**Finding the strain along [1-100] under uniaxial stress that gives CuRhO2 (R-3m) a set volume per atom**

The task was to find the strain along [1-100] under uniaxial stress that brought the volume per atom of CuRhO2 (R-3m) to 11.80 Å³, within 0.01 Å³. Calculations were done with r2SCAN in VASP 6.6.1. The available runs covered -1.6, -0.8, 0, +0.8 and +1.6 % and no other settings.

A first run at 0 % gave 11.76 Å³. So far the value had been too low. As stretching a crystal usually gives it more volume, the search continued at +1.6 %, where the result was 11.84 Å³. Following a straight line through the previous two runs to about +0.80 %, we ran at the nearest setting, +0.8 %, and obtained 11.80 Å³. It was within the tolerance, so the search stopped there.